The search covers 11 crystals that contain silicon, with a target minimum direct gap of 3.0 eV and a tolerance of 0.2 eV. Calculations are made with PBE in Quantum ESPRESSO 7.5, one candidate at a time. Structures relaxed beforehand with PBEsol were used. Each candidate is listed below together with its known mean atomic mass.

| candidate | structure | mean atomic mass (u) |
|---|---|---|
| Si7Sn | P-43m | 39.41 |
| Si9Sn | I-4m2 | 37.15 |
| SiO2 | P6_322 | 20.03 |
| Si5SnC6 | P3m1 | 27.60 |
| LaYSi2O7 | C2 | 36.00 |
| MgSiN2 | Pna2_1 | 20.10 |
| ZrSi3O8 | Cmmm | 25.29 |
| SiO2 | Pccn | 20.03 |
| Si2Ge3SnN8 | C2 | 36.06 |
| SiO2 | P2_1 | 20.03 |
| SiGe5N8 | Pm | 35.95 |

For crystals that contain silicon, earlier calculations indicate that the minimum direct gap is mostly smaller where the mean atomic mass is higher. Candidates are selected with this in mind. For Si2Ge3SnN8, the first candidate, the minimum direct gap comes out as 2.1 eV. The result is too low. SiGe5N8, whose mean atomic mass is lower at 35.95 u, follows and gives 2.6 eV. Too low. A lower mean atomic mass is chosen next, that of Si5SnC6 (27.60 u), which yields 2.4 eV. Contrary to the rule of thumb, Si5SnC6 lies further from the target, which shows that the mean atomic mass alone does not decide. The search goes on. Since the value is too low, MgSiN2 is calculated next for its lower mean atomic mass of 20.10 u. The result is 4.6 eV. A linear estimate from the last two results places the target near a mean atomic mass of 25.55 u. The closest remaining candidate, ZrSi3O8 at 25.29 u, yields 3.0 eV. The search among the crystals ends here, since this one fulfils the condition.